Finding a target work function among films that contain aluminium

The question here is which of 11 films that contain aluminium reaches a work function of 4.57 eV, within 0.03 eV. Candidates are calculated one after the other with PBEsol, using GPAW. Earlier calculations give the mean nearest-neighbour distance for every candidate, as shown in the following table.

| candidate | crystal structure | film | mean nearest-neighbour distance (Å) |
|---|---|---|---|
| AlGa2Co4Sn(110) | – | 8 Å, Sn at the surface | 2.4311 |
| Al2Cu(001) | P2/m | 19.6 Å | 2.6103 |
| Al2Co(11-20) | P-3m1 | 6.9 Å | 2.3841 |
| Al6Ga(100) | C2/m | 14.1 Å | 2.7864 |
| AlAs(001) | rock salt | 13.1 Å | 2.5829 |
| Al6GaAg(111) | – | 9 Å, Ga at the surface | 2.8159 |
| AlCoRu(001) | Cmcm | 10.6 Å | 2.4242 |
| Al2GaInTe3Se(010) | Immm | 5.8 Å | 2.7755 |
| TiAl2Cu(110) | P4/mmm | 4.0 Å | 2.5597 |
| Al5Mo(10-10) | P6_322 | 8.5 Å | 2.6665 |
| AlAg(0001) | – | 10 Å, Al at the surface | 2.8049 |

Among films that contain aluminium, earlier results suggest that the work function mostly falls as the mean nearest-neighbour distance rises. The search uses this to choose the next candidate.

The search begins with AlCoRu(001), which gives 4.83 eV. Too high, so the next choice is TiAl2Cu(110), whose mean nearest-neighbour distance is larger (2.5597 Å). The result is 4.08 eV. By a linear estimate from the last two results, the target corresponds to a mean nearest-neighbour distance near 2.4712 Å. The closest remaining candidate is AlGa2Co4Sn(110) (2.4311 Å), which yields 4.62 eV. This search did not find a matching crystal in three runs. Its results, read together with the search rule, place the wanted mean nearest-neighbour distance between 2.4311 Å and 2.5597 Å. No untried candidate has a mean nearest-neighbour distance within those bounds. The closest value obtained was 4.62 eV, for AlGa2Co4Sn(110).